At which biaxial strain in the (001) plane does the mean nearest-neighbour distance of ZrAlCN (P4/mmm) reach 2.238 Å, within 0.003 Å? This was determined by PBEsol calculations in the unnamed plane-wave code. Only the following settings can be computed: -1.5, -0.75, 0, +0.75 and +1.5 %.

At 0 %, the initial calculation yields 2.208 Å. So far the value is too low. It is known that stretching a crystal usually moves its atoms apart. The search therefore continues with +0.75 %, and the result is 2.225 Å. A linear estimate from the last two results places the target near +1.32 %, so the next run is made at +1.5 %, yielding 2.240 Å. As this lies within the tolerance around the target value, 2.238 Å, the search stops here after three runs.